# Search among crystals that contain aluminium for a given effective hole mass

Problem: which of 13 crystals that contain aluminium has an effective hole mass of 0.882 mₑ, within 0.030 mₑ? The effective hole mass is calculated with r2SCAN in the unnamed code, one candidate at a time.

The table gives the minimum direct gap of the candidates, taken from earlier calculations.

```
candidate             minimum direct gap (eV)
Al2AsP (P-4m2)                            1.8
AlGa2In2P5 (I-4m2)                        1.8
Al2CuAsTe2 (I-4m2)                        1.2
Al4CdAs4Se (R3m)                          2.1
Al2AsP (R3m)                              2.6
LiAl2AgTe4 (I-4)                          2.4
AlAgSeS (I2_12_12_1)                      2.2
YAlN2 (P3m1)                              3.0
AlIn2B3N6 (P31m)                          2.4
ScAl2GaO6 (P-3m1)                         4.2
AlIn4As2P3 (R3m)                          0.8
ScAlO3 (C2/c)                             4.5
AlGaBN3 (P3m1)                            3.8
```

The choice is guided by earlier results for crystals that contain aluminium: in these, a larger minimum direct gap mostly comes with a larger effective hole mass. The search begins with ScAlO3, which gives 0.942 mₑ. Too high. Next is a crystal with a smaller minimum direct gap, namely ScAl2GaO6 (4.2 eV), which gives 0.899 mₑ. The result is within the tolerance, so this is the crystal that was looked for.